Calculations with SevenNet-0 in SevenNet were used to determine the pressure for which Ta2SO4 (C2/m) reaches a density of 5.192 g/cm³, within 0.020 g/cm³. Calculations are available only at 0, 1.5, 3 and 6 GPa, so the answer is limited to these settings.

We started at 0 GPa, which gives 5.102 g/cm³.

Given that pressure raises the density, a value that is too low points toward 1.5 GPa, and the run there gave 5.180 g/cm³. With this the target of 5.192 g/cm³ is met within the tolerance, and the search is complete.